The question is which of 10 crystals of four elements reaches a density of 14.7 g/cm³, to within 0.4 g/cm³. Each candidate is calculated separately with PBEsol, using the unnamed plane-wave code.

We already know the mean atomic mass of each candidate. These values are listed here.

\begin{tabular}{lrr}
\hline
candidate & structure & mean atomic mass (u) \\
\hline
CoNiPd2Pt2 & P2\_1/m & 120.1 \\
La2MnZnO6 & R-3 & 49.4 \\
Ba3Zr2HfO9 & P-3m1 & 61.1 \\
Ba2Ti3PbO9 & P4/mmm & 51.3 \\
Al2Ga3InP6 & Cm & 47.0 \\
Mg2CoIr5B2 & P4/mbm & 109.0 \\
Ti2TaNbC4 & P4/mmm & 52.2 \\
Mg4ZnCdO6 & Pm & 30.9 \\
LaAl2BiO6 & P-3m1 & 49.8 \\
Ta4NbMo3C6 & Pm & 84.0 \\
\hline
\end{tabular}

The choice is guided by earlier results for crystals of four elements. In these, the crystals with a higher mean atomic mass mostly also have a higher density.

The first calculation is for Al2Ga3InP6 and gives 3.7 g/cm³. This is too low, so the next candidate should have a higher mean atomic mass. We take CoNiPd2Pt2, whose mean atomic mass is 120.1 u. It gives 14.8 g/cm³. This crystal meets the target of 14.7 g/cm³ within the tolerance. The search ends here, after two runs.